## The search for a given mean nearest-neighbour distance among crystals of space group C2/m that contain selenium

This section searches 12 crystals of space group C2/m that contain selenium for one whose mean nearest-neighbour distance equals 2.720 Å, allowing a deviation of 0.010 Å. Each candidate is calculated separately in GPAW with PBEsol.

The following table lists the known mean atomic mass of each candidate.

```
candidate,mean atomic mass (u)
Ge3Bi2Te3Se3,114.1
Cd4Te2SeS,102.0
Ge3Te2Se,92.0
Sr2MgB2Se6,63.2
NaTlSb2Se4,98.3
Sn5Se3S2,89.5
Zn4Te2SeS,78.5
KAg3Se2,86.8
TiSn3Se4S4,70.7
Se,79.0
Hg4Te2SeS,146.1
Ge4Te3Se,94.0
```

Among crystals of space group C2/m that contain selenium, a higher mean atomic mass has generally been found to accompany a larger mean nearest-neighbour distance in earlier results. The selection of candidates is guided accordingly.

1. The search begins with Sr2MgB2Se6, for which the calculation gives 2.221 Å.
2. This value is too low, so a crystal with a higher mean atomic mass is considered next: Cd4Te2SeS, whose mean atomic mass is 102.0 u. It gives 2.806 Å.
3. A linear estimate from the last two results puts the target near a mean atomic mass of 96.3 u. The closest remaining candidate is NaTlSb2Se4 (98.3 u), which yields 2.856 Å.
4. The value obtained for NaTlSb2Se4 moved in the wrong direction, indicating that the mean atomic mass is not all that governs the result. Since the result exceeds the target, the next candidate is chosen with a lower mean atomic mass. This is Se, with a mean atomic mass of 79.0 u, and its calculation yields 2.662 Å.
5. A straight line through the last two results places the target at a mean atomic mass of about 84.8 u. Of the remaining candidates, KAg3Se2 comes nearest, with 86.8 u, and it gives 2.723 Å.

The deviation from the target lies within the tolerance. This crystal is accordingly the one sought, found after five runs.